At what pressure does the density of Zr4HfO10 (R-3m) reach 7.478 g/cm³, within 0.030 g/cm³? To be settled by PBEsol calculations in the unnamed code. We are restricted to 0, 5, 10, 15 and 20 GPa. Any other setting cannot be run.

First run at 0 GPa: 7.212 g/cm³. As the value is too low and pressure raises the density, the search moves to 10 GPa. This gives 7.477 g/cm³. Target reached: 10 GPa gives 7.477 g/cm³. Search finished after two runs.